We search 14 crystals that contain indium for a maximum zone-centre phonon frequency without LO shift of 214.2 cm⁻¹, within 20.0 cm⁻¹, calculating one candidate after another with MACE-MPA-0 as implemented in MACE. The table below summarizes what earlier calculations give for the bulk modulus of each candidate.

| candidate | structure | bulk modulus (GPa) |
|---|---|---|
| AlIn3O6 | R3 | 165.1 |
| In4Sb2AsP | Cm | 46.3 |
| AlIn4As3P2 | R3m | 62.9 |
| InBSbAs | Pmm2 | 55.6 |
| ScInSeO2 | P2/m | 74.9 |
| InBPN | P3m1 | 76.3 |
| In4SiO8 | C2/m | 96.6 |
| In2CdGeAs4 | I-42m | 52.2 |
| Li4ZnIn2Co | R3m | 46.3 |
| InCo4Ge3 | R3 | 139.1 |
| ScAlInN3 | P3m1 | 205.0 |
| CaIn2Se4 | I-42m | 24.1 |
| AlGaIn2Se6 | P-6m2 | 57.6 |
| GaIn2B2Sb5 | Imm2 | 54.0 |

For crystals that contain indium, a higher bulk modulus has mostly gone along with a higher maximum zone-centre phonon frequency without LO shift in earlier results. That trend guides which candidate to try.

1. The first candidate is InBPN, with a maximum zone-centre phonon frequency without LO shift of 548.3 cm⁻¹.
2. Since the result is above the target, the next candidate should have a lower bulk modulus. We pick CaIn2Se4 (24.1 GPa), which gives 198.6 cm⁻¹.

This is the crystal we were looking for, so the search stops here.